## Finding the biaxial strain in the (0001) plane that gives SiGe2Sn (R3m) the wanted mean nearest-neighbour distance

The task is to find out at which biaxial strain in the (0001) plane the mean nearest-neighbour distance of SiGe2Sn (R3m) equals 2.433 Å, within 0.003 Å, using calculations with r2SCAN in VASP. We can only run the calculations at the following settings: -3, -1.5, 0, +1.5 and +3 %. Values in between are not available.

The calculation at 0 % comes first and gives 2.461 Å. Our result is too high, so we need to move the setting. We know that stretching a crystal usually moves its atoms apart. That points us to -3 %, which gives 2.433 Å. This result is within the tolerance, and we are done after two runs.